Problem: at which pressure does the lattice parameter a of Ti2CN (R-3m) reach 2.9902 Å, within 0.0020 Å? We answer this with GFN1-xTB calculations in tblite. Calculations are available only at the following settings: 0, 2.5, 5, 7.5 and 10 GPa.

To start, we try 10 GPa, which gives 2.9595 Å. So far the result is too low. We know that pressure usually shortens the lattice parameters. Following that, the next run uses 5 GPa and yields 2.9772 Å. Fitting a straight line to the last two results puts the target at roughly 1.3 GPa. Running at 2.5 GPa, the nearest setting, gives 2.9865 Å. The direction was right, the distance too short. Going on to 0 GPa yields 2.9963 Å. The settings 0 GPa and 2.5 GPa are neighbours, and the target of 2.9902 Å lies between their results, yet neither result is close enough. The nearer one is 2.5 GPa, with 2.9865 Å. A straight line between the two results reaches the target at about 1.6 GPa.